We seek a crystal among 16 crystals of space group P3m1 with an effective hole mass of 0.80 mₑ, within 0.10 mₑ. The effective hole mass is computed for one candidate at a time. The calculations use PBEsol in VASP 6.6.1. From earlier calculations we have the following minimum direct gaps.

<table>
<tr><th>candidate</th><th>minimum direct gap (eV)</th></tr>
<tr><td>MgCd5Se4S2</td><td>0.763</td></tr>
<tr><td>Y3Ga2InN6</td><td>0.927</td></tr>
<tr><td>Cd3Pb3SeS5</td><td>0.943</td></tr>
<tr><td>Mg6Te2SeS3</td><td>1.364</td></tr>
<tr><td>YAl2GaN4</td><td>2.258</td></tr>
<tr><td>Mg4Te3Se</td><td>1.933</td></tr>
<tr><td>SiGe2SnO8</td><td>2.721</td></tr>
<tr><td>SiC5</td><td>3.048</td></tr>
<tr><td>MgZnPI</td><td>0.770</td></tr>
<tr><td>TiSiSn2O8</td><td>3.022</td></tr>
<tr><td>ZnBeTe2</td><td>1.827</td></tr>
<tr><td>MgZn2Pb3Te6</td><td>0.840</td></tr>
<tr><td>Zn4Te3Se</td><td>0.609</td></tr>
<tr><td>Ca2Mg4Bi3Sb</td><td>0.753</td></tr>
<tr><td>CaZnHgS3</td><td>0.750</td></tr>
<tr><td>YScIn2N4</td><td>0.805</td></tr>
</table>

We limit the rule to crystals of space group P3m1. For these, earlier results show that a larger minimum direct gap mostly means a larger effective hole mass. The next candidate is chosen accordingly.

We start with ZnBeTe2. The result is 0.30 mₑ.

Too low. The next candidate needs a larger minimum direct gap. We take YAl2GaN4, at 2.258 eV. The result is 0.83 mₑ.

The result meets 0.80 mₑ. So this crystal is the answer.